At what share of Zr replaced by Ti would the lattice parameter a of Zr3HfO8 (I-42m) reach 4.85 Å, within 0.01 Å? Calculations with r2SCAN in VASP were used to find out. Only a fixed set of settings was available for the simulations: 0, 33.3, 66.7 and 100 %.

Starting at 33.3 %, the calculation returned 5.03 Å. The first value was too high. Without knowing which way to move, we ran a second calculation at 66.7 %, which gave 4.95 Å. Since the last step had not gone far enough, a run at 100 % followed. It gave 4.85 Å. That was close enough to 4.85 Å, and the search ended after three runs.